We want the volume per atom of HfTiV2O8 (P2) at 12.356 Å³, within 0.020 Å³, and need the biaxial strain in the (001) plane that gets us there. Method: MACE-MPA-0, program: MACE 0.3.16. The available settings are limited to -1.6, -0.8, 0, +0.8 and +1.6 %, and the answer must be sought among these.

At 0 % the first run comes out at 12.328 Å³.

+1.6 % is the next setting to try, since the current value is too low and stretching a crystal usually gives it more volume. It comes out at 12.490 Å³.

The target lies between the results at 0 % and +1.6 %, so next we tried +0.8 %, in between. It gives 12.406 Å³.

Neither 0 % nor +0.8 % gets within the tolerance of the target, although 12.356 Å³ lies between their results and the two settings are neighbours. The nearer one is 0 %, with 12.328 Å³. A straight line through both results crosses 12.356 Å³ at about +0.29 %.